Searching crystals that contain tin for a given transverse speed of sound

Search among 11 crystals that contain tin for a transverse speed of sound of 3.05 km/s, within 0.10 km/s. Each transverse speed of sound is calculated separately, with GFN1-xTB in tblite 0.8.0.

From earlier calculations, the volume per atom is known for every candidate. It is listed below.

| candidate | structure | volume per atom (Å³) |
|---|---|---|
| Si6Ge5Sn | Cm | 23.622 |
| Si3GeSn2 | Imm2 | 25.510 |
| Si7GeSnC7 | P3m1 | 12.607 |
| Si5SnN8 | Pm | 11.566 |
| Si5Sn3 | Cmm2 | 24.535 |
| Si2Ge3Sn | Cc | 24.409 |
| Si6Ge5Sn | P31m | 23.625 |
| GeSnC14 | Amm2 | 7.169 |
| Si4SnC5 | I-4 | 11.587 |
| Si4Ge5Sn2C | Cm | 21.685 |
| Si3Ge3SnC | P3m1 | 20.764 |

In crystals that contain tin, the transverse speed of sound is mostly lower where the volume per atom is larger. Earlier results show this, and we use it to choose. Si3GeSn2 is calculated first. It gives 2.39 km/s. Too low. Next comes a crystal with a smaller volume per atom, Si6Ge5Sn (Cm) (23.622 Å³). Result: 3.03 km/s. The tolerance is met, so this is the crystal we wanted.